Calculations with PET-OMat-S in UPET are run on one candidate at a time to find which of 10 crystals of space group Cm has a mean nearest-neighbour distance of 2.0572 Å, within 0.0300 Å.

The mean atomic mass of each candidate is already known and is listed below.

| candidate | mean atomic mass (u) |
|---|---|
| Al6Sb3AsP2 | 55.3 |
| Ta2As3P | 102.9 |
| TiWSnTe6 | 124.0 |
| Zr2Zn5Pd5 | 86.8 |
| Ga3As2P | 65.0 |
| AlIn3N4 | 53.4 |
| MgZnSi2O6 | 24.2 |
| Al5GaAs6 | 54.5 |
| SbAs3Te5Se | 106.3 |
| W3Mo2N5 | 81.3 |

The choice is guided by earlier results for crystals of space group Cm: where the mean atomic mass is higher, the mean nearest-neighbour distance is mostly larger too.

1. A first calculation, for SbAs3Te5Se, gives 2.8409 Å.
2. As the value is above the target, MgZnSi2O6 is chosen next for its lower mean atomic mass of 24.2 u. It yields 1.7140 Å.
3. By a linear estimate, the target corresponds to a mean atomic mass of about 49.2 u. Of the remaining candidates, AlIn3N4 is closest at 53.4 u. Its result is 2.0397 Å.

That matches the target of 2.0572 Å within the tolerance, so this is the crystal looked for, found after three runs.